We seek the pressure at which TaNbMo2S8 (P-6m2) has a mean nearest-neighbour distance of 2.4142 Å, within 0.0006 Å. The answer comes from LDA calculations in VASP. The available settings are 0, 1, 2 and 4 GPa. No others can be used.

The search begins at 0 GPa, with a result of 2.4173 Å. The value so far is too high. It is known that pressure usually brings the atoms closer together. The next run therefore used 2 GPa and gave 2.4107 Å.

By a linear estimate from the last two runs, the target lies near 0.9 GPa. The closest setting is 1 GPa. Its result is 2.4140 Å. This is close enough to the target of 2.4142 Å. The search stops here.

Each run is listed in the table below, in sequence.

```
pressure (GPa)	mean nearest-neighbour distance (Å)
0	2.4173
2	2.4107
1	2.4140
```